The question addressed was at which biaxial strain in the (001) plane the density of Ga4As3P (I-42m) attains 5.010 g/cm³, within 0.010 g/cm³. It was answered by PBE calculations performed with VASP 6.6.1. Runs are available at -4.5, -3, -1.5 and 0 % only.

The starting point was 0 %, for which 4.832 g/cm³ was found. So far the result is too low. It is known that stretching a crystal usually lowers its density. Accordingly, −1.5 % is chosen as the next setting, and 4.918 g/cm³ is obtained. Drawing a straight line through the last two points yields about −3.1 % for the target. The next run was therefore performed at −3 %, giving 5.011 g/cm³. The tolerance is met, and the search is concluded with three runs in total.